# Tuning the minimum direct gap of Zn3HgSe4 (Pm) by biaxial strain in the (010) plane

Which biaxial strain in the (010) plane brings the minimum direct gap of Zn3HgSe4 (Pm) to 1.566 eV, within 0.007 eV? HSE06@PBE calculations in GPAW are made at several settings to find out. Before these calculations, all structures had been relaxed with PBEsol. The available settings are limited to -1.5, -1, -0.5 and 0 %.

The first run, at 0 %, gives 1.464 eV. The starting setting lay at the limit of the range, and its value was below the target. All remaining candidates lay on one side of it. -1 % was tried next and gave 1.567 eV.

This meets the target of 1.566 eV within the tolerance, and the search stops after two runs. Interpolation between the results gives about -0.990 % for exactly 1.566 eV.